# Biaxial strain in its plane required for a target ionisation energy in PtSnS4 (single layer)

To find at which biaxial strain in its plane the ionisation energy of PtSnS4 (single layer) comes to 6.38 eV, within 0.01 eV, we ran calculations with LDA in ABINIT. The crystal structures had been relaxed with PBE before these calculations were run. The available settings are limited to 0, +0.5, +1 and +2 %, and no runs are possible between or beyond them.

A first run at 0 % gives 6.30 eV.

The starting setting sat at the edge of what is available, and the value it produced is too low. That leaves only settings on one side. Running +0.5 % next gives 6.33 eV.

The straight line through the last two points crosses the target at about +1.33 %. Running at +1 %, the closest available setting, gives 6.36 eV.

That step was in the right direction but too short. We go further, to +2 %, which gives 6.41 eV.

The search ends without a setting inside the tolerance. Settings +1 % and +2 % are neighbours, and their results bracket 6.38 eV without either falling within range. Of the two, +1 % comes closest with 6.36 eV. Interpolating linearly between them puts the target at about +1.40 %.